Crystals of space group I4/mmm that contain silicon: screening for a target c-axis product of resistivity and mean free path

This entry records a search among 8 crystals of space group I4/mmm that contain silicon for one with a c-axis product of resistivity and mean free path of 9.59 ×10⁻¹⁶ Ω m², to within 0.10 ×10⁻¹⁶ Ω m². Candidates are calculated one after another using PBE in VASP 6.6.1.

The table below lists the volume per atom of the candidates, taken from previous calculations.

<table>
<tr><th>candidate</th><th>volume per atom (Å³)</th></tr>
<tr><td>CaPd2Si2</td><td>17.706</td></tr>
<tr><td>LaAu2Si2</td><td>19.811</td></tr>
<tr><td>CaNi2Si2</td><td>15.470</td></tr>
<tr><td>LaMn2Si2</td><td>17.095</td></tr>
<tr><td>LuOs2Si2</td><td>16.555</td></tr>
<tr><td>YOs2Si2</td><td>16.880</td></tr>
<tr><td>HfCo2Si2</td><td>13.346</td></tr>
<tr><td>LaFe2Si2</td><td>16.302</td></tr>
</table>

Previous results for crystals of space group I4/mmm that contain silicon point to a common tendency, namely that a larger volume per atom mostly accompanies a larger c-axis product of resistivity and mean free path. This informs the choice. For LaFe2Si2, the first candidate, the calculation gave 9.12 ×10⁻¹⁶ Ω m². As the value is too low, the search moved to a larger volume per atom, choosing LuOs2Si2 (16.555 Å³). The calculation gave 9.55 ×10⁻¹⁶ Ω m². This identifies the crystal in question, and no further candidates were examined.